We look for a crystal with a longitudinal speed of sound of 4.451 km/s, within 0.100 km/s. There are 13 crystals that contain niobium to choose from. Each candidate is calculated on its own, with PET-MAD-S 1.6 in UPET. The table below lists the known mean atomic mass of each candidate.

```
candidate,structure,mean atomic mass (u)
Li2NbVO6,R3,25.37
Ta3NbRu4,I4/mmm,130.00
Nb5CN4,R-3m,53.26
Nb6AlPb,Pm-3,98.95
Ti2TaNbN4,Cmmm,53.20
NbAs,NiAs type,83.91
TiNbMo2Si4,Pmm2,55.63
Ti2NbVSi8,C222,38.69
Nb5MoP3C3,P3m1,57.45
Nb6AlGa,P-4m2,81.77
Nb2Mo3,C2/m,94.73
NbGe2,I4/mmm,79.39
Nb2VC3,Immm,45.46
```

This rule holds for crystals that contain niobium in earlier results: if the mean atomic mass is higher, the longitudinal speed of sound is mostly lower. It guides the search.

For NbAs, the first candidate, the longitudinal speed of sound is 5.373 km/s. The result is too high, so we go to a higher mean atomic mass. The next candidate is Nb2Mo3 (mean atomic mass 94.73 u). We get 5.096 km/s. From the last two points, a straight line suggests a mean atomic mass near 119.92 u. We take Ta3NbRu4, which has 130.00 u. The result is 4.422 km/s. This is the crystal we were looking for.